**Searching crystals of four elements for a wanted minimum direct gap**

We look for a minimum direct gap of 2.8 eV, within 0.1 eV, among 12 crystals of four elements. The minimum direct gap is calculated with optB88-vdW in CP2K, one candidate at a time. The structures used here come from an earlier relaxation with r2SCAN.

We do not need to calculate the mean atomic mass. It is known for all candidates:

| candidate | structure | mean atomic mass (u) |
|---|---|---|
| KScHf2O6 | Amm2 | 54 |
| AlGa2SbAs2 | I-4m2 | 73 |
| ScGaIn4N6 | Cm | 55 |
| Rb2KInF6 | Fm-3m | 44 |
| Na3Y3Se5S | Cm | 64 |
| La2AlBiO6 | P-6m2 | 61 |
| Sr6BiAsN2 | Fm-3m | 84 |
| Ba3ZrTi2O9 | Cmmm | 50 |
| Sr2HfTiO6 | P4/mmm | 50 |
| YGaIn4N6 | Cm | 58 |
| Cs2Pb2Br3Cl3 | Pmm2 | 103 |
| SrSe2C2N2 | C2/c | 43 |

Earlier results give us a rule of thumb for crystals of four elements. When the mean atomic mass is higher, the minimum direct gap is mostly smaller. This guides which candidate we try.

We start with KScHf2O6. The result is 3.6 eV. That is too high. So next we pick a crystal with a higher mean atomic mass: Na3Y3Se5S, at 64 u. It gives 2.4 eV. From the last two results, a straight line points to a mean atomic mass of roughly 61 u. We take La2AlBiO6, with 61 u, as the closest. It gives 2.8 eV. This is the crystal we were looking for.